Finding a target formation energy among crystals that contain zirconium

Task: which of 14 crystals that contain zirconium has a formation energy of −2.8163 eV/atom, within 0.1000 eV/atom? We calculate the formation energy with HSE06 in VASP 6.6.1, one candidate at a time. The table below shows the volume per atom for each candidate. These values come from earlier calculations.

```
candidate           volume per atom (Å³)
MgZrTlIr (F-43m)                   18.13
ZrSiO4 (I4_1/amd)                  10.89
ZrSnPb2O6 (P4/mmm)                 13.91
Zr2SiGeO8 (I-4m2)                  11.30
Ba2ZrTiO6 (Fm-3m)                  13.59
Zr2HfTiS4O4 (C2)                   18.10
Ba2ZrSnO6 (Fm-3m)                  14.35
ZrGe2SnO6 (P4/mmm)                 13.30
ZrO2 (rutile)                      12.77
SrZrO3 (R-3c)                      13.89
Zr2HfTiS2O6 (C2)                   16.57
ZrS (zinc blende)                  23.26
ZrS (rock salt)                    17.45
Sr2ZrHfO6 (I4/m)                   13.71
```

Which candidate comes next? For crystals that contain zirconium, earlier results help. A larger volume per atom there mostly means a higher formation energy. We start with MgZrTlIr. Its formation energy comes out as −0.4033 eV/atom. Too high. We move to a smaller volume per atom and choose ZrSiO4, whose volume per atom is 10.89 Å³. The result is −3.3423 eV/atom. We draw a straight line through the last two results. It points to a volume per atom of about 12.19 Å³. The closest remaining crystal is ZrO2 (12.77 Å³). Its result is −3.6075 eV/atom. For ZrO2, the value went the wrong way. The rule of thumb does not hold here. The volume per atom is not the only factor. The search goes on. To bring the result up, Ba2ZrSnO6 was taken next, as its volume per atom of 14.35 Å³ is larger. It gave −2.9139 eV/atom. This matches the target of −2.8163 eV/atom. The search ends here.